The task: find the strain along [100] under uniaxial stress at which the volume per atom of TaNbP2 (Pmm2) comes to 16.143 Å³, within 0.007 Å³. The runs use PET-OMat-S in UPET 0.3.1. Only a limited set of settings is available. It consists of -1, -0.5, 0, +0.5 and +1 %.

The first run, at 0 %, gives 16.068 Å³. Our value is too low. Because stretching a crystal usually gives it more volume, the search moves toward +1 %. That run gives 16.142 Å³. This is within the tolerance. The search ends.